Required biaxial strain in the (0001) plane for a target mean nearest-neighbour distance in Zn2GeSnO6 (R3)

For Zn2GeSnO6 (R3), which biaxial strain in the (0001) plane gives a mean nearest-neighbour distance of 1.9464 Å within 0.0010 Å? Calculations with rigid-ion Morse in LAMMPS 22 Jul 2025 answer this. The run grid is fixed at -1.6, -0.8, 0, +0.8 and +1.6 %. Points between these settings cannot be run.

First run, at 0 %: 1.9351 Å. It is known that stretching a crystal usually moves its atoms apart. The value is too low, so +0.8 % is the next setting. It gives 1.9410 Å. A straight line through the last two runs reaches the target at about +1.53 %. The nearest available setting is +1.6 %. It gives 1.9470 Å. The target was 1.9464 Å. This result is within the tolerance, so the search stops.